Which of 11 crystals that contain scandium has an elastic constant C44 of 149.47 GPa, to within 6.00 GPa? To answer this, the elastic constant C44 is calculated candidate by candidate with PET-OMAD-S, using UPET 0.3.1. The following table lists the formation energy of each candidate, as known from earlier calculations.

| candidate | structure | formation energy (eV/atom) |
|---|---|---|
| La2Sc2Si3 | P-6m2 | -0.3482 |
| ScAl2InN4 | P3m1 | -1.0971 |
| Sc3InN4 | I4/mmm | -1.4892 |
| Sc8AlInN10 | R-3m | -1.7684 |
| CaSc2Ge2 | P4mm | -0.4359 |
| YSc4N5 | I4/mmm | -2.0114 |
| Cs2ScCuBr6 | P4/mmm | -1.5494 |
| Y2ScAlN4 | R-3m | -1.6690 |
| ScAl2 | cubic Laves | -0.4877 |
| Sc2GeS4 | I-4m2 | -1.4203 |
| ScAl2GaN4 | P-42m | -1.2578 |

For crystals that contain scandium, earlier results indicate that a higher formation energy mostly comes with a lower elastic constant C44, so the next candidate is picked accordingly.

1. For ScAl2, with which the search opens, the result is 56.89 GPa.
2. Since the result lies below the target, we turn to a crystal with a lower formation energy, namely Sc3InN4 at -1.4892 eV/atom. It gives 144.70 GPa.

This lies within the tolerance around the target of 149.47 GPa, so this crystal is the one sought, found after two runs.